Runs with PBE in Quantum ESPRESSO are used to find the biaxial strain in the (0001) plane at which NbMoN2 (P-6m2) reaches a volume per atom of 10.67 Å³. A deviation of up to 0.03 Å³ is accepted. We can run at -2, -1, 0, +1 and +2 %. No other settings are possible.

At 0 %, the first run yields 10.44 Å³. The current value is too low. The next setting follows from physics, because stretching a crystal usually gives it more volume. We choose +1 %. It yields 10.59 Å³. Drawing a straight line through the last two results gives about +1.5 %. The nearest setting we can use is +2 %. There the value is 10.73 Å³. Between +1 % and +2 % the result passes the target of 10.67 Å³. Still, neither setting comes within the tolerance. We report +2 %, with 10.73 Å³, as the closest. The target would be reached at about +1.6 % on a straight line between them.